### Which of the crystals of space group P3m1 has the wanted transverse speed of sound

This search looks among 12 crystals of space group P3m1 for one with a transverse speed of sound of 1.754 km/s, within 0.050 km/s. Candidates are calculated one by one with MACE-MPA-0 in MACE 0.3.16. The candidates and their known mean atomic masses are listed below.

| candidate | mean atomic mass (u) |
|---|---|
| Ta4PtSnC4 | 108.6 |
| Al3CoAg2 | 59.3 |
| AlCuPt | 95.2 |
| MgZn2Cd3O6 | 49.0 |
| Co5Pt3SiGe3 | 93.8 |
| Al4Ni3Cu3Ag2 | 57.5 |
| GaAuS2 | 82.7 |
| CaTiTeO2 | 49.5 |
| Mg2HgSeS2 | 65.4 |
| CuIr | 127.9 |
| TiCr3Mo4N8 | 43.7 |
| NbAlCO | 37.0 |

Among crystals of space group P3m1, a higher mean atomic mass mostly goes with a lower transverse speed of sound. This follows from earlier results and guides the search.

For Ta4PtSnC4, the first candidate, the calculated transverse speed of sound is 0.976 km/s. Since the value is too low, we move to a lower mean atomic mass. The candidate is GaAuS2 (82.7 u), which gives 1.339 km/s. A straight line through the last two points suggests a mean atomic mass of about 53.1 u. The candidate left that comes nearest is CaTiTeO2, with 49.5 u. It gives 2.268 km/s. A linear estimate from the last two results gives a mean atomic mass of about 67.9 u. The closest remaining candidate is Mg2HgSeS2, at 65.4 u. It gives 1.852 km/s. This search closes without a result. The target is 1.754 km/s. The results so far place the wanted mean atomic mass between 65.4 u and 82.7 u. No untried candidate has a value there. The best result was 1.852 km/s, for Mg2HgSeS2.